I am searching for the volume per atom that brings the pressure of KI (CsCl type) to -1.0 GPa, within 0.1 GPa. Each run is a PBEsol calculation in the unnamed code. The settings open to me are 34.769, 36.349, 37.908, 41.09 and 42.671 Å³, and nothing else.

First setting tried: 37.908 Å³. Result: 0.0 GPa.

So far the result is too high. I know that a smaller volume means a higher pressure, so the next setting to try was 41.09 Å³. It gave -1.0 GPa. This is within tolerance, so the search ends after two runs.